### Finding the biaxial strain in the (10-10) plane that gives CdZnS2 (P6_3mc) the wanted mean nearest-neighbour distance

This memo tracks a search on CdZnS2 (P6_3mc). The biaxial strain in the (10-10) plane is varied until the mean nearest-neighbour distance is 2.3880 Å within 0.0020 Å. All runs use PBEsol in VASP 6.6.1. The calculations cover -2, -1, 0, +1 and +2 %. No other settings are available.

Run 1 at 0 % gives 2.3731 Å. Current result: too low. From physics, stretching a crystal usually moves its atoms apart. So the search moves to +1 %. Result: 2.3799 Å. A straight line through the last two runs reaches the target at about +2.2 %. The nearest available setting is +2 %. It gives 2.3872 Å. This is within the tolerance. The search ends after three runs.